Which of 10 crystals with the half-Heusler structure has a longitudinal speed of sound of 3.226 km/s, within 0.060 km/s? We calculate longitudinal speed of sound for one candidate at a time, at the PET-OMat-S level with UPET. From earlier calculations, the volume per atom of every candidate is already known and is given in the following table.

| candidate | volume per atom (Å³) |
|---|---|
| ZrCoP | 15.36 |
| HfAlCu | 17.88 |
| TaIrSn | 20.14 |
| YPdBi | 25.45 |
| YPtBi | 25.59 |
| YNiBi | 22.75 |
| LiHgAs | 21.78 |
| PtIrGe | 16.44 |
| NiCuSi | 13.34 |
| TmNiAs | 18.31 |

For crystals with the half-Heusler structure, earlier results show that a larger volume per atom mostly goes with a lower longitudinal speed of sound. This trend guides the choice of the next candidate.

1. The calculation for NiCuSi comes first and returns 5.125 km/s.
2. Since the value is too high, LiHgAs is tried next, having a larger volume per atom of 21.78 Å³. It yields 3.205 km/s.

Since this agrees with the target of 3.226 km/s, the search ends with this crystal.